Among 11 crystals that contain arsenic, we look for an isotopically pure lattice thermal conductivity at 300 K of 51.3 W/(m K). A deviation of up to 2.0 W/(m K) is accepted. Candidates are calculated one by one with PET-OMat-S+D3(BJ), using UPET. From earlier calculations, the Debye temperature of each candidate is known:

| candidate | structure | elastic Debye temperature (K) |
|---|---|---|
| Al3As2P | P3m1 | 418.3 |
| Ga4In2Sb3As3 | P3m1 | 247.7 |
| AlAs | zinc blende | 381.6 |
| AlGaIn2As4 | P-4m2 | 273.0 |
| Al2BAsP2 | I-4m2 | 519.5 |
| Al2InAsP2 | I-4m2 | 371.5 |
| Ga5InAs6 | P3m1 | 292.8 |
| Al5AsP4 | Imm2 | 494.2 |
| Al2AsP | P3m1 | 440.5 |
| TiCoAs | half-Heusler | 490.2 |
| CsZnAs | P-6m2 | 207.5 |

We use a trend from earlier results. In crystals that contain arsenic, the isotopically pure lattice thermal conductivity at 300 K is mostly higher when the Debye temperature is higher.

We calculate CsZnAs first. It gives 2.9 W/(m K). Too low. We move to a higher Debye temperature and pick Al3As2P, whose Debye temperature is 418.3 K. This gives 50.1 W/(m K). So the search ends with this crystal, close enough to 51.3 W/(m K).